Which of the crystals that contain germanium had the band gap we wanted

Here the task was to find, among 13 crystals that contain germanium, a crystal with a band gap of 5.04 eV (tolerance 0.20 eV). We worked through them one by one with TASK calculations in GPAW 26.7.0. The structures we used had already been relaxed with r2SCAN, a different method from the one used here. We already had the mean atomic mass for each candidate, as the table below shows.

| candidate | mean atomic mass (u) |
|---|---|
| Zn2SiGeAs4 (I-4) | 66 |
| Ge8Te3Se2S3 (C2/m) | 76 |
| CsGeI3 (cubic perovskite) | 117 |
| Zn2SiGeSb4 (I-4) | 90 |
| Cu4Hg2GeSnS8 (Amm2) | 69 |
| MgCdGeSnO6 (R3) | 42 |
| TiGeO4 (I4_1/a) | 31 |
| GeC (zinc blende) | 42 |
| Mg2SiGeN4 (I-4) | 26 |
| SiGeSn2O8 (Cmm2) | 39 |
| Hf2SiGeO8 (I-4) | 49 |
| ZnGeAs2 (I-42d) | 72 |
| GeN2 (Pa-3) | 34 |

We relied on a trend from earlier results for crystals that contain germanium: a higher mean atomic mass mostly came with a smaller band gap.

We started with ZnGeAs2, which gave 1.08 eV.

With the result below the target, we chose Mg2SiGeN4, which had a lower mean atomic mass at 26 u, and got 4.93 eV.

This was the crystal we wanted, so we stopped there.